Which pressure gives CaWO3 (cubic perovskite) a mean nearest-neighbour distance of 2.132 Å, within 0.001 Å? We find out by calculation with r2SCAN in VASP 6.6.1. Runs are available only at 0, 2, 4 and 6 GPa.

We begin at 0 GPa. The result is 2.138 Å.

So far the value is too high. We know that pressure usually brings the atoms closer together. The search therefore moves to 2 GPa. The result is 2.132 Å.

This meets the target within the tolerance. The search took two runs.